Search among crystals of the Cu3Au type for a set transverse speed of sound

Using SevenNet 0.13.0 with SevenNet-0, we calculate the transverse speed of sound of 14 crystals of the Cu3Au type one by one until one comes to 1.7 km/s, within 0.1 km/s.

The table lists the volume per atom for each candidate, taken from earlier calculations.

```
candidate,volume per atom (Å³)
FePd3,14.818
ScIn3,23.408
YPt3,17.605
Zr3Ga,20.750
Mg3In,22.839
ScPd3,16.175
TiAl3,15.753
CoCu3,11.764
CrAu3,17.449
GaRu3,13.958
NiRh3,13.549
Co3Pd,12.104
ThSn3,26.956
Co3Rh,11.599
```

In earlier results for crystals of the Cu3Au type, the volume per atom and the transverse speed of sound mostly moved in opposite directions, with a larger volume per atom matching a lower transverse speed of sound. This informs which candidate comes next.

1. The calculation for Mg3In, the first candidate, yields a transverse speed of sound of 1.4 km/s.
2. Since the value is below the target, we turn to Zr3Ga, with a smaller volume per atom of 20.750 Å³. It returns 1.4 km/s.
3. Too low. The next choice is YPt3, whose volume per atom of 17.605 Å³ is smaller, and its result is 1.7 km/s.

The result is close enough to 1.7 km/s, and this crystal completes the search.